We looked for a minimum direct gap of 1.37 eV, within 0.10 eV, among 9 crystals of four elements. One candidate at a time was calculated with PBE in VASP.

The following table lists the mean atomic mass, which is known for every candidate.

| candidate | structure | mean atomic mass (u) |
|---|---|---|
| ZnPbSeS | Pmm2 | 95.90 |
| Li6IClO2 | P4/mmm | 23.60 |
| Sr3Zr2HfO9 | P-3m1 | 51.19 |
| RbK3Te4Se | R3m | 88.01 |
| Al4GaIn2As7 | Imm2 | 66.55 |
| Ti3SnPb2O9 | P4/mmm | 54.71 |
| ScInCdO4 | Imma | 48.03 |
| Zn4PTe2Br | Pmm2 | 78.45 |
| SrHgPCl | Pmm2 | 88.66 |

The search is guided by a trend seen in earlier results for crystals of four elements. In these, a higher mean atomic mass is mostly accompanied by a smaller minimum direct gap.

The first candidate was Al4GaIn2As7, with a minimum direct gap of 0.56 eV.

The last result fell short of the target. We therefore moved to a lower mean atomic mass and calculated Ti3SnPb2O9 (54.71 u), obtaining 1.38 eV.

It is therefore the crystal that was looked for. The search required two runs.